# Biaxial strain in the (100) plane as a route to a target density in SiGeSn2O8 (I-4)

Calculations with PET-OMat-S in UPET are used to find at which biaxial strain in the (100) plane the density of SiGeSn2O8 (I-4) comes to 6.143 g/cm³, within 0.009 g/cm³. Runs could be performed at -0.75, 0, +0.75 and +1.5 % and at no other settings.

The search begins at 0 %, which gives 6.159 g/cm³. The value so far was too high. Since stretching a crystal usually lowers its density, the next run moved to +1.5 %, which gave 6.069 g/cm³. Since the results at 0 % and +1.5 % bracket the target, +0.75 %, which lies between them, comes next and gives 6.114 g/cm³. Between 0 % and +0.75 %, which are neighbours among the available settings, the target of 6.143 g/cm³ is crossed, yet both results miss the tolerance. Of these, 0 % comes closest at 6.159 g/cm³. Linear interpolation places the target near +0.27 %.

In the table that follows, the runs discussed above are given in chronological order.

| strain (%) | density (g/cm³) |
|---|---|
| 0 | 6.159 |
| 1.5 | 6.069 |
| 0.75 | 6.114 |